We look for a maximum zone-centre phonon frequency without LO shift of 719 cm⁻¹, to within 20 cm⁻¹, among 11 crystals that contain oxygen, calculating the candidates one by one with CHGNet 0.3.0 in the chgnet package.

The table below gives the mean nearest-neighbour distance for each candidate, as obtained in earlier calculations.

```
candidate  structure  mean nearest-neighbour distance (Å)
CsYWMoO8        P3m1                                 1.97
HfV3O8          P2/m                                 1.92
SrVInO4         I4mm                                 2.07
TaW2O8          Cmmm                                 1.97
TiO2          rutile                                 1.97
CdSeO4          Cmcm                                 1.78
WSnO5           I4mm                                 1.89
BaSrTi2O6      Fm-3m                                 2.16
Ta2MoO8         Cmm2                                 1.89
Gd2O3          P-3m1                                 2.33
RbKPt2O3        R-3m                                 2.29
```

To choose the next candidate, we rely on a trend seen in earlier results for crystals that contain oxygen: a larger mean nearest-neighbour distance mostly comes with a lower maximum zone-centre phonon frequency without LO shift.

The first candidate is TaW2O8, and its maximum zone-centre phonon frequency without LO shift comes out as 877 cm⁻¹.

The value is too high. BaSrTi2O6 has a larger mean nearest-neighbour distance, namely 2.16 Å, so it comes next, giving 763 cm⁻¹.

A linear estimate from the last two results places the target near a mean nearest-neighbour distance of 2.23 Å. The closest remaining candidate is RbKPt2O3, at 2.29 Å, which gives 705 cm⁻¹.

This crystal meets the target of 719 cm⁻¹ within the tolerance, which ends the search after three runs.